Finding the share of I replaced by H that gives NaI (rock salt) a desired mean nearest-neighbour distance

Suppose we need the mean nearest-neighbour distance of NaI (rock salt) to be 3.2064 Å, within 0.0300 Å. Calculations with PBEsol in VASP tell us which share of I replaced by H achieves this. Calculations are available only at the following settings: 0, 25, 50, 75 and 100 %.

We begin at 75 % and obtain 2.8127 Å. That falls short of the target. To learn which direction helps, we make a second run at 50 %, which gives 2.9837 Å. A straight line through the last two runs reaches the target at about 17 %. The nearest available setting is 25 %, which gives 3.1196 Å. Drawing a straight line through the two most recent results, the target lies at roughly 9 %. At the nearest setting, 0 %, the result is 3.2042 Å. Since this agrees with 3.2064 Å within the tolerance, the search is complete after four runs.